## Solution: choosing the biaxial strain in the (111) plane that gives CdTe (zinc blende) its wanted density

Problem: at which biaxial strain in the (111) plane does the density of CdTe (zinc blende) reach 5.57 g/cm³, within 0.01 g/cm³? Calculations with PBE in VASP answer this. At settings other than -1, 0, +1 and +2 %, no runs are possible.

The first run, at 0 %, gives 5.50 g/cm³.

Here the value is too low. It is known that stretching a crystal usually lowers its density, so −1 % is chosen next. The run gives 5.57 g/cm³.

Since this lies within the tolerance of the target value, no further runs are needed.